### Matching a specified mean nearest-neighbour distance among crystals of space group P6_3/mmc that contain tellurium

Using UPET 0.3.1 and PET-OMat-S, the mean nearest-neighbour distance is calculated for candidates from a set of 9 crystals of space group P6_3/mmc that contain tellurium, one at a time, until a value within 0.010 Å of 2.869 Å is found. For guidance, the previously known mean atomic mass of each candidate is listed.

| candidate | mean atomic mass (u) |
|---|---|
| PbTe | 167.4 |
| SmTe | 139.0 |
| AlInTe3 | 104.9 |
| SnTe | 123.2 |
| SrZrTe3 | 112.3 |
| CdTe | 120.0 |
| TaPbTe3 | 154.2 |
| NaLiTe2 | 71.3 |
| GeTe | 100.1 |

Among crystals of space group P6_3/mmc that contain tellurium, a higher mean atomic mass has mostly gone with a larger mean nearest-neighbour distance in earlier results. The next candidate is chosen on this basis.

1. For AlInTe3, the first crystal calculated, the mean nearest-neighbour distance comes out as 2.820 Å.
2. The value is too low. CdTe, with its higher mean atomic mass of 120.0 u, is calculated next and yields 2.874 Å.

The search is complete: the crystal sought has been identified after two runs.